This section asks which biaxial strain in the (001) plane gives YGa3 (Cu3Au type) a density of 6.500 g/cm³, within 0.020 g/cm³, and answers it with PET-MAD-S 1.6 calculations in UPET. Calculations can be done at -3, -2, -1 and 0 % and at no other setting.

The search begins at 0 %, with a result of 6.410 g/cm³.

It is known that stretching a crystal usually lowers its density. With the current value too low, the search continues at -1 %, which yields 6.512 g/cm³.

This agrees with 6.500 g/cm³ to within the tolerance, and the search is complete.